For Si3Ge2SnC2 (Cm), the strain along [100] under uniaxial stress is adjusted until the density comes to 4.49 g/cm³, within 0.01 g/cm³. The density is calculated with PBE in GPAW 26.7.0. Runs are available only at -2, -1, 0, +1 and +2 %.

At 0 %, the first run gives 4.52 g/cm³.

The last result was too high. The next setting was chosen on the side indicated by a known effect. That effect is that stretching a crystal usually lowers its density. With +1 %, the value is 4.49 g/cm³. No further runs are needed. The tolerance is met.